For H4CSN2 (Pnma), we look for the pressure at which the density equals 1.69 g/cm³ within a tolerance of 0.03 g/cm³. The answer is found by running r2SCAN+D4 calculations in the unnamed plane-wave code at several settings. Calculations in this data set can be run only at 0, 2, 4, 6 and 8 GPa, and no intermediate settings are available.

The first run, at 0 GPa, gives 1.49 g/cm³. The value so far was too low, and since pressure raises the density, the search moved to 4 GPa, which gave 1.81 g/cm³. Drawing a straight line through the two most recent results puts the target at about 2.5 GPa. The closest setting that can be used is 2 GPa, which gives 1.69 g/cm³. As this lies within the tolerance of the target, the search ended at this point.

The table below lists every run described above in the order in which it was carried out.

| pressure (GPa) | density (g/cm³) |
|---|---|
| 0 | 1.49 |
| 4 | 1.81 |
| 2 | 1.69 |